Screening crystals of four elements by effective hole mass

Among 8 crystals of four elements, the aim is one with an effective hole mass of 2.987 mₑ, within 0.100 mₑ. Candidates are calculated one after another with r2SCAN+D3(BJ) in the unnamed plane-wave code. Before these calculations, the structures were relaxed with PBE+D3(BJ), a different method. Previous calculations provide the band gap for all candidates, as follows:

```
candidate,band gap (eV)
LiSiH3O3 (Pna2_1),5.2
ZrHfSn2S8 (Pm),1.1
Bi3SbTe5Se (Cm),0.4
SrHgPBr (Pmm2),0.7
Ga2In2TeSe3 (R3m),0.3
CaMg2HgO4 (R3m),1.6
In6TeSe2S3 (Cm),0.8
LiGeH3O3 (Pna2_1),4.0
```

Earlier results for crystals of four elements point to a rule that holds for most of them: a larger band gap goes with a larger effective hole mass. The candidates were picked on that basis. The search begins with Bi3SbTe5Se, whose effective hole mass is 0.077 mₑ. Since the value is too low, the next choice is LiGeH3O3, whose band gap is larger at 4.0 eV. The result is 2.863 mₑ. The result is below the target, so I took LiSiH3O3, with a larger band gap of 5.2 eV. It gives 3.003 mₑ. This is the crystal in question. The search is finished after three runs.